For Sn4TeSe2S5 (Cm), the share of Sn replaced by Hf is sought at which the lattice parameter a equals 12.9351 Å to within 0.0008 Å. The runs are done with PET-MAD-S 1.6 in UPET 0.3.1. The available settings are limited to 0, 25, 50, 75 and 100 %.

At 0 %, the first result is 12.9835 Å. The starting setting lay at the limit of the range, and its value exceeded the target. All remaining candidates lay on one side of it. 25 % was tried next and gave 12.9737 Å. The change was in the right direction but too small. Going further, to 50 %, gives 12.9349 Å. The target of 12.9351 Å is met within the tolerance, and the search is complete.